Aim of this series: the biaxial strain in the (100) plane giving Al3In2P5 (Imm2) a mean nearest-neighbour distance of 2.3941 Å within 0.0030 Å, found from runs with GFN1-xTB in tblite. Settings available for the runs: -2, -1, 0, +1 and +2 %. Nothing in between could be run.

First run at +2 %: 2.4461 Å. Result too high. Because stretching a crystal usually moves its atoms apart, the search moved to 0 %, which returned 2.4213 Å. The last two results, joined by a straight line, put the target near -2.2 %. The next run was at -2 %, the closest available, and gave 2.3947 Å. The search ended here, since the result was inside the tolerance. Total: three runs.